V3Si (Pm-3n): the biaxial strain in the (111) plane at which a target mean nearest-neighbour distance is reached

The mean nearest-neighbour distance of V3Si (Pm-3n) is to be brought to 2.4046 Å, within 0.0005 Å, by choice of the biaxial strain in the (111) plane. Runs at several settings are calculated with r2SCAN in the unnamed code. Runs may be carried out at -0.5, 0, +0.5 and +1 %, and at no other settings.

First, 0 % is tried. This gives 2.4078 Å.

Because stretching a crystal usually moves its atoms apart, a value that is too high indicates on which side the next setting should lie. The setting −0.5 % was taken and yielded 2.4045 Å. With this, the target of 2.4046 Å is met within the tolerance, and the search is ended.